The question for this entry: which of 10 crystals that contain potassium has a band gap of 5.914 eV, within 0.200 eV? We calculate the band gap with HSE06@PBE in GPAW, one candidate at a time. Before these calculations, all structures had been relaxed with PBEsol.

The table below lists the mean atomic mass of each candidate, which is already known.

```
candidate         mean atomic mass (u)
KYSn2O6 (I-42m)                     46
K3Br2Cl (P-6m2)                     52
KNbO3 (R3m)                         36
K3TaO8 (I-42m)                      36
CsKBr2 (P-3m1)                      83
K2BrCl (P4/mmm)                     48
K2AgBiI6 (Fm-3m)                   116
K3NaF4 (Pm-3m)                      27
KTa2AgO6 (R32)                      60
K5SnAs3 (P2_1/c)                    60
```

Earlier results for crystals that contain potassium show that those with a higher mean atomic mass mostly have a smaller band gap. We use this to guide the choice among the candidates.

We begin with K3NaF4 and obtain 7.986 eV. That is too high, so next we take a crystal with a higher mean atomic mass: K3Br2Cl, whose mean atomic mass is 52 u. It gives 5.587 eV. A straight line through the last two results puts the target at a mean atomic mass of about 49 u. Of the candidates left, K2BrCl comes nearest (48 u), and it gives 5.980 eV. That meets the target of 5.914 eV within the tolerance, and the search stops here.